At which biaxial strain in the (0001) plane does CoIr (NiAs type) have a maximum atomic spin moment of 1.61 μB? A deviation of up to 0.01 μB is accepted. The search uses PBE calculations run in VASP 6.6.1. Only the settings 0, +1.2, +2.4 and +3.6 % are available for runs.

A first run at 0 % gives 1.53 μB. The first run used a setting at one end of the range. Its result was too low. Only settings on one side now remain. The next run uses +1.2 %. It gives 1.56 μB. By a straight line through the last two points, the target lies near +3.2 %. +3.6 % is the nearest setting available. It yields 1.67 μB. Drawing a straight line through the last two runs puts the target at about +2.3 %. The run is made at +2.4 %, as close as possible. It gives 1.61 μB. This matches the target of 1.61 μB closely enough. The search ends.